Calculations with LAK in VASP 6.6.1 were run one candidate at a time to find which of 15 crystals that contain tin had an effective hole mass of 0.581 mₑ, within 0.100 mₑ. All structures used here had first been relaxed with PBEsol. The band gap of each candidate was already known from earlier calculations and is listed below.

\begin{tabular}{lrr}
\hline
candidate & structure & band gap (eV) \\
\hline
SnPb2TeS2 & Imm2 & 0.4 \\
Mg2GeSnO6 & R3 & 4.2 \\
Sr2ZrSnO6 & P4/m & 4.4 \\
ZrSnPb2O6 & Cm & 3.3 \\
Mg6SiGeSn & Imm2 & 0.5 \\
Al2GeSnO6 & R3 & 1.9 \\
SnSiO4 & P2 & 2.9 \\
CdSnO3 & R3c & 1.7 \\
Si5Sn & I-4m2 & 0.8 \\
ZrNiSn & half-Heusler & 0.7 \\
CsSnI2Br & P4/mmm & 0.3 \\
TiSnPb2O6 & Fm-3m & 3.4 \\
Na2MoSnO6 & R-3 & 2.8 \\
TiSnPb2O6 & P4mm & 2.2 \\
Ca2TiSnO6 & P4/mmm & 2.5 \\
\hline
\end{tabular}

Earlier results for crystals that contain tin showed that those with a larger band gap mostly had a larger effective hole mass, and this guided the choice of candidates.

1. The calculation for the first candidate, Na2MoSnO6, gave 3.091 mₑ.
2. Since the value was too high, the next candidate had a smaller band gap. This was ZrNiSn, with a band gap of 0.7 eV, and it gave 0.575 mₑ.

This was the crystal we had been looking for, and the search ended there.